Among 11 crystals of space group P-4m2, we seek one whose shear modulus is 47.9 GPa, to within 3.0 GPa. Each candidate is calculated in turn with LDA, using CP2K 2026.2. The mean nearest-neighbour distance of each candidate is known from earlier calculations and is listed in the following table.

```
candidate	mean nearest-neighbour distance (Å)
Si2GeC	2.05
GaBP2	2.09
Al2AsP	2.38
InAlSb2	2.69
Ga2SbAs	2.50
B2PN	1.72
Cd2TeSe	2.67
GaInSb2	2.68
SiGe2Sn	2.45
CdHgI4	2.79
SiGe2Pb	2.47
```

Among crystals of space group P-4m2, a larger mean nearest-neighbour distance has mostly gone together with a lower shear modulus in earlier results. We use this tendency to choose among the candidates.

We begin with Si2GeC, for which the calculation gives 62.0 GPa. This is too high, so a crystal with a larger mean nearest-neighbour distance is taken next: GaBP2, with a mean nearest-neighbour distance of 2.09 Å. It gives 88.5 GPa. Contrary to the guide, the value for GaBP2 departs from the target. The mean nearest-neighbour distance does not account for everything, and the search is continued. Since the value is too high, the next candidate should have a larger mean nearest-neighbour distance. We choose SiGe2Sn (2.45 Å), which gives 47.4 GPa. The result matches the target of 47.9 GPa within the tolerance, so this is the crystal we were looking for.